At which strain along [010] under uniaxial stress does the mean nearest-neighbour distance of PdPtSi2 (Pmn2_1) come to 2.4097 Å, within 0.0010 Å? We find out with r2SCAN in VASP. The runs exist for -3, -1.5, 0, +1.5 and +3 %, and for no other settings.

We begin with 0 %. This gives 2.4263 Å. Here stretching a crystal usually moves its atoms apart. Our result is too high, so -1.5 % is the sensible next step. It yields 2.4179 Å. Fit a straight line to the last two points. It predicts the target at about -3.0 %. At -3 %, the nearest setting, we obtain 2.4101 Å. We are within the tolerance now, and the search stops after three runs.